The effective hole mass of crystals that contain yttrium: a screening study

Which of 12 crystals that contain yttrium has an effective hole mass of 2.63 mₑ, within 0.06 mₑ? The effective hole mass is calculated with r2SCAN+rVV10 in VASP, one candidate at a time. Structural relaxation preceded these calculations and was carried out with r2SCAN. Previously calculated values of minimum direct gap are as follows.

| candidate | structure | minimum direct gap (eV) |
|---|---|---|
| YAl2In2N5 | I-4m2 | 1.35 |
| La2YAl3O9 | P-3m1 | 4.00 |
| LuYSi2O7 | C2/m | 5.24 |
| YSc2AlN4 | Cm | 1.71 |
| La2YAlO6 | C2/m | 4.69 |
| YSc6InN8 | C2/m | 0.78 |
| YAl4N5 | I4/mmm | 1.15 |
| Y12SiO20 | I23 | 3.44 |
| Lu3Y3Ta2O14 | C2 | 4.09 |
| YScN2 | Pmmn | 0.44 |
| YAlO3 | P6_3/mmc | 4.63 |
| Y2Si2Se7 | C2/m | 1.39 |

Among crystals that contain yttrium, those with a larger minimum direct gap have mostly had a larger effective hole mass in earlier results, and the search uses this as a guide.

1. Candidate 1 is YSc6InN8, and the result is 0.40 mₑ.
2. Too low. Moving to a larger minimum direct gap, the next candidate is LuYSi2O7 (5.24 eV), with a result of 2.62 mₑ.

LuYSi2O7 meets the target with 2.62 mₑ, after two runs.